The aim is to find which of 9 films with (100) faces has an ionisation energy of 4.68 eV, to within 0.10 eV. The ionisation energy is calculated for one candidate at a time with PBE in VASP 6.6.1. Note on method: the structures were relaxed with PBEsol ahead of, and independently of, the calculations reported here. The candidates and their band gap, as obtained in earlier calculations, are tabulated below.

| candidate | crystal structure | film | band gap (eV) |
|---|---|---|---|
| PdSeS(100) | Pca2_1 | 5.8 Å | 0.727 |
| Li2ScInO4(100) | I-4m2 | 8.5 Å | 2.629 |
| Si3GeC2(100) | C2 | 14.9 Å | 0.237 |
| Ga2O3(100) | C2/m | 17.9 Å | 2.245 |
| SiO2(100) | rutile | 8.4 Å | 4.724 |
| Mg3H2Cl4(100) | I4/mmm | 14.6 Å | 4.033 |
| NaLaCd4P4(100) | P2/m | 21.0 Å | 0.946 |
| Si2Ge3Sn(100) | I-4m2 | 6.1 Å, H-capped | 1.034 |
| BaSrHf2O6(100) | I-42m | 5.8 Å | 3.491 |

Among films with (100) faces, a larger band gap has mostly gone with a higher ionisation energy in earlier results. This trend is used to choose which candidate to try. The search starts with NaLaCd4P4(100), which gives 4.26 eV. With the value below the target, a candidate with a larger band gap is needed, and Ga2O3(100) (2.245 eV) gives 7.01 eV. Drawing a straight line through the two latest results gives a band gap of about 1.144 eV. Si2Ge3Sn(100), with 1.034 eV, is the nearest of those remaining and gives 4.47 eV. On the basis of the search rule and the values obtained, the required band gap lies between 1.034 eV and 2.245 eV. None of the candidates not yet calculated has a band gap in this interval, and the search therefore stops here. The nearest value obtained was 4.47 eV, for Si2Ge3Sn(100).